The task is to find, among 9 crystals that contain titanium, one with a maximum zone-centre phonon frequency without LO shift of 352 cm⁻¹ to within 10 cm⁻¹. Candidates are calculated one by one with GFN1-xTB in tblite 0.8.0.

The volume per atom of each candidate is known from earlier calculations and is listed below.

```
candidate	volume per atom (Å³)
HfTi3C3N (R3m)	10.1
HfTi3Se8 (Cm)	23.3
Ti4CN3 (Pmmm)	9.4
ZrTi7N4 (Amm2)	12.4
Ti3SiC4 (P-43m)	11.6
Ti4C3N (Pm-3m)	9.7
Ti3VC2N2 (Cm)	8.9
Ti5WC3 (Cm)	12.3
HfTi7N8 (P2/m)	9.2
```

For crystals that contain titanium, earlier calculations indicate that the maximum zone-centre phonon frequency without LO shift is mostly lower where the volume per atom is larger. The selection of candidates follows this trend.

The first calculation, for Ti4CN3, yields 544 cm⁻¹. The value lies above the target, so ZrTi7N4, whose volume per atom of 12.4 Å³ is larger, is calculated next, giving 408 cm⁻¹. With the result above the target, HfTi3Se8 follows, having a volume per atom of 23.3 Å³, which is larger. Its result is 276 cm⁻¹. The search ended without a match. On the results so far and the rule that guided the search, the wanted crystal should have a volume per atom between 12.4 Å³ and 23.3 Å³, but none of the untried candidates falls within that range. The closest result was that of ZrTi7N4, at 408 cm⁻¹.